Selecting from crystals of three elements by band gap

This search asks which of 13 crystals of three elements reaches a band gap of 1.44 eV, within 0.20 eV. The band gap is computed for a single candidate at each step, with HSE06 in VASP. All calculations start from structures relaxed earlier with PBE. The candidates and their mean atomic mass, which is known in advance, are as follows.

| candidate | mean atomic mass (u) |
|---|---|
| ScGaO3 (Cm) | 33 |
| MoTe2O9 (P-3m1) | 41 |
| GaAlN2 (P-4m2) | 31 |
| Al3Ga2As5 (I-4m2) | 60 |
| InPS3 (Immm) | 48 |
| Al3InN4 (P3m1) | 31 |
| Al3InN4 (P-43m) | 31 |
| ZrHf3O8 (P1) | 63 |
| Mg2SiO4 (I4/mmm) | 20 |
| Ga2TeS (R-3m) | 75 |
| Zn5Te3Se2 (R3m) | 87 |
| Ga2AsN (P3m1) | 57 |
| Ga3BiAs2 (I-4m2) | 95 |

In earlier results for crystals of three elements, mean atomic mass and band gap mostly move in opposite directions: a higher mean atomic mass tends to mean a smaller band gap.

The search begins with Ga2TeS, which gives 0.00 eV.

Too low. We move to Ga2AsN, whose mean atomic mass is lower at 57 u, and get 0.00 eV.

With the result below the target, the next choice is MoTe2O9, which has a lower mean atomic mass of 41 u. Its result is 1.41 eV.

That meets the target of 1.44 eV, and this crystal is the one we were after.